At which pressure does the density of CdPbS2 (P4/mmm) come to 6.92 g/cm³, within 0.03 g/cm³? This is answered with calculations in UPET, using PET-MAD-S 1.6. Calculations are available only at 0, 2, 4 and 6 GPa.

The first setting tried is 0 GPa. The calculation gives 6.73 g/cm³. The last value was too low. It is known that pressure raises the density. We therefore try 2 GPa. With this setting the result is 6.93 g/cm³. The result falls inside the tolerance. The search is complete. An interpolation between the runs puts exactly 6.92 g/cm³ at about 1.90 GPa.